We are looking for a crystal with a density of 4.5 g/cm³, give or take 0.1 g/cm³, among 14 crystals that contain selenium. Each candidate is calculated in turn with MS-PBEl, using VASP. The mean atomic mass of every candidate is already known and is listed below.

| candidate | mean atomic mass (u) |
|---|---|
| Cd2TeSe (P-4m2) | 107.8 |
| MgTiSe3 (R-3) | 61.8 |
| MgSiSe3 (R-3) | 57.9 |
| MgSnSe3 (R-3) | 76.0 |
| GaAgSe2 (I-42d) | 83.9 |
| Mg2TeSe (P-4m2) | 63.8 |
| Nb2SeS (Pmm2) | 74.2 |
| NbSe (WC type) | 85.9 |
| Ta2Se5 (C2/m) | 108.1 |
| HgSe (zinc blende) | 139.8 |
| MgVSe2 (C2/m) | 58.3 |
| GaCuSe2 (I-42d) | 72.8 |
| ZnSe (rock salt) | 72.2 |
| Ga2CuAgSe4 (I-4) | 78.3 |

Earlier results for crystals that contain selenium show that those with a higher mean atomic mass mostly have a higher density, which guides the choice here.

1. First up is Cd2TeSe, which gives 5.5 g/cm³.
2. Too high. Moving to a lower mean atomic mass, we try NbSe (85.9 u), which gives 8.1 g/cm³.
3. The result for NbSe moved away from the target, against the rule of thumb, so mean atomic mass is not all that counts. The search goes on. As the result is above the target, the next candidate should have a lower mean atomic mass. MgSiSe3, at 57.9 u, comes out at 4.5 g/cm³.

That is the one. Three runs in all.